We look for the strain along [0001] under uniaxial stress at which NbMoN2 (P-6m2) has a Fermi velocity of 3.76 ×10⁵ m/s, within 0.02 ×10⁵ m/s. All runs use revPBE in VASP 6.6.1. All calculations use structures relaxed with PBE. Only the settings -1.6, -0.8, 0, +0.8 and +1.6 % are available for runs.

The first result, at 0 %, is 3.83 ×10⁵ m/s. This is too high, and one run does not show which way to go, so a second run follows at +0.8 %. It gives 3.71 ×10⁵ m/s. No setting meets the target. 0 % and +0.8 % are neighbours and bracket 3.76 ×10⁵ m/s, yet both miss the tolerance. Closest: +0.8 %, at 3.71 ×10⁵ m/s. Linear interpolation places the target near +0.47 %.